Finding a target band gap among crystals that contain zinc

The question here is which of 8 crystals that contain zinc reaches a band gap of 0.8 eV, within 0.1 eV. Candidates are calculated one after the other with PBEsol+U, using VASP. All crystal structures in this set come from an earlier relaxation with r2SCAN. Below, the candidates are listed with their mean atomic mass, which did not need to be calculated for the search.

| candidate | structure | mean atomic mass (u) |
|---|---|---|
| CdZnS2 | Pmn2_1 | 60.48 |
| Li2ZnSnS4 | Pc | 40.78 |
| SrZn2P2 | P-3m1 | 56.07 |
| ZnIn4P4S | R3m | 68.06 |
| ZnTe | zinc blende | 96.49 |
| ZnS | R3m | 48.72 |
| Zn2CdSe2S | P3m1 | 72.20 |
| Zn2BeSe2S | P3m1 | 54.96 |

Among crystals that contain zinc, earlier results suggest that the band gap mostly falls as the mean atomic mass rises. The search uses this to choose the next candidate.

The search starts with ZnIn4P4S, whose band gap turns out to be 0.5 eV.

Too low, so the next choice is SrZn2P2, whose mean atomic mass is lower (56.07 u). The result is 0.8 eV.

This crystal meets the target of 0.8 eV, which ends the search.